The target is a band gap of 1.30 eV, within 0.20 eV. The candidates are 15 crystals that contain tin. They are calculated one after the other with r2SCAN in GPAW.

The formation energy of every candidate has been calculated before. These values appear in the table.

```
candidate            formation energy (eV/atom)
SiSn3 (P-4m2)                            0.1081
Rb2SnCl6 (Fm-3m)                        -1.7615
GeSn3Se4 (Imma)                         -0.3260
ZnSn2Se3 (P-3m1)                        -0.4078
ZrTiSnPb3O9 (Pm)                        -2.2750
Si5Ge6Sn (Cm)                            0.0497
Cs2SnPbBrCl5 (I4mm)                     -1.6726
PtSn4 (Ccce)                            -0.2158
ZrHfSn2O8 (P-1)                         -2.7784
In4Au3Sn (P4mm)                         -0.0722
RbSn2P3O12 (R-3)                        -2.2378
Sn3Se2S (Immm)                          -0.3990
Si5Ge4SnC2 (Cm)                          0.2304
Si5Sn3 (P-43m)                           0.1398
Sc2GeSnO7 (Cm)                          -2.6897
```

Earlier results for crystals that contain tin show that a higher formation energy mostly goes with a smaller band gap. This guides the choice among these candidates.

First comes Sc2GeSnO7. The calculated band gap is 4.31 eV. Too high. Next comes ZnSn2Se3, whose formation energy is higher at -0.4078 eV/atom. Its result is 0.00 eV. The value falls short. A lower formation energy should help, so Rb2SnCl6 (-1.7615 eV/atom) is next. It gives 3.05 eV. This is too high. The next candidate should have a higher formation energy. Cs2SnPbBrCl5, at -1.6726 eV/atom, gives 1.51 eV. The range from -1.6726 eV/atom to -0.4078 eV/atom is where the wanted formation energy should lie. That range follows from the results so far and the rule that guided the search. It contains no untried candidate. The closest result was 1.51 eV, for Cs2SnPbBrCl5. The search ends here without a match.